**Tuning the maximum zone-centre vibration frequency of Si3Sn (P3m1) by share of Si replaced by Ge**

This page records a search for the share of Si replaced by Ge that brings the maximum zone-centre vibration frequency of Si3Sn (P3m1) to 245.84 cm⁻¹ (tolerance 10.00 cm⁻¹), using PBE as implemented in CP2K. Runs can be carried out at 0, 33.3, 66.7 and 100 % and at no other settings.

Starting at 33.3 %, the calculation returns 368.42 cm⁻¹.

Being above the target, the first value does not by itself indicate how to proceed, so 100 % is tried next and gives 249.97 cm⁻¹.

The tolerance is satisfied with this run, which concludes the search after two runs.